## Tuning the in-plane stress of MgInNi2 (Heusler) by biaxial strain in the (001) plane

Question: at which biaxial strain in the (001) plane does the in-plane stress of MgInNi2 (Heusler) come to 1.3 GPa, within 0.1 GPa? I answer it with AM05 calculations in VASP. I have no settings other than -1.5, -0.75, +0.75 and +1.5 % to work with.

I start at −1.5 %. It gives −1.1 GPa. So far the result is too low. I know that more stretching needs more tensile stress. That points to +0.75 %, and there I got 0.6 GPa.

Drawing a straight line through the last two results, I expect the target at about +1.68 %. At +1.5 %, the nearest setting, the result is 1.3 GPa. That is within the tolerance, so I stop here.